Among 12 films with (010) faces, we seek a maximum atomic spin moment of 6.86 μB, allowing a deviation of 0.10 μB. Calculations with PBE in the unnamed code proceed one candidate at a time.

Previous calculations provide the mean nearest-neighbour distance of all candidates, and the following table summarizes them.

| candidate | crystal structure | film | mean nearest-neighbour distance (Å) |
|---|---|---|---|
| LiLa2RuO6(010) | P2_1/c | 8.7 Å | 2.019 |
| KEuAl2Au2(010) | Cm | 7.3 Å | 2.802 |
| BaMnCoGe2(010) | Fdd2 | 5.3 Å | 2.571 |
| CrAs(010) | Pnma | 5.4 Å | 2.448 |
| TiRuO4(010) | Cmmm | 6.7 Å | 1.889 |
| Fe3Co2B5(010) | – | 7 Å, Co at the surface | 1.922 |
| Fe6CoCu(010) | – | 8 Å, Cu at the surface | 2.434 |
| Li2CrO3(010) | Cc | 4.2 Å | 1.782 |
| Co9Cu(010) | Amm2 | 12.5 Å | 2.439 |
| ZrHf2TiSi4(010) | – | 11 Å, Ti at the surface | 2.561 |
| Na2CoSnO4(010) | C2/m | 7.9 Å | 2.065 |
| TiV3O8(010) | Immm | 9.7 Å | 1.847 |

The choice of candidates draws on earlier results for films with (010) faces: within this group, a larger maximum atomic spin moment mostly accompanies a larger mean nearest-neighbour distance.

The search starts with TiRuO4(010). Its maximum atomic spin moment is 0.87 μB.

We are below the target and move to KEuAl2Au2(010), whose mean nearest-neighbour distance of 2.802 Å is larger. This gives 6.87 μB.

The result meets the target of 6.86 μB, so this crystal is the one sought.